**Adjustment of biaxial strain in the (010) plane to set the mean nearest-neighbour distance of Ni7PdSi8 (Cm)**

Question: at which biaxial strain in the (010) plane does the mean nearest-neighbour distance of Ni7PdSi8 (Cm) reach 2.290 Å, within 0.001 Å? The answer is obtained from r2SCAN calculations in VASP 6.6.1. Calculations are available only at -1, 0, +1 and +2 %.

Run 1: +1 %, result 2.286 Å.

It is known that stretching a crystal usually moves its atoms apart. As the value so far is too low, the search continued with +2 %. The result was 2.290 Å.

The deviation from the target 2.290 Å is within the tolerance, so the search stops here.